**Volume per atom of ZnTe (zinc blende) as a function of biaxial strain in the (001) plane**

Goal: find the biaxial strain in the (001) plane at which the volume per atom of ZnTe (zinc blende) reaches 28.1 Å³, within 0.1 Å³. Calculations with optB86b-vdW in VASP 6.6.1. Only -3.6, -2.4, -1.2 and 0 % are open for calculation.

The starting run, at -3.6 %, yields 27.8 Å³.

Current result: too low. Because stretching a crystal usually gives it more volume, -2.4 % is the setting to try next. The run gives 28.1 Å³. This is within tolerance of the target, so the search ends.